This search looks for the biaxial strain in the (100) plane that gives NbCoRuMo (Pmmm) an in-plane stress of -2.68 GPa, to within 0.30 GPa. Each run is an LDA calculation in VASP 6.6.1. The possible settings are -1, -0.5, +0.5 and +1 %. Values between them were not calculated.

A first calculation at -0.5 % yields -1.40 GPa. The result so far was too high. Since more stretching needs more tensile stress, the next run used -1 %. It gave -2.86 GPa. The result lies within the tolerance. No further runs were needed. Exactly -2.68 GPa would lie at about -0.938 %, interpolated between the runs.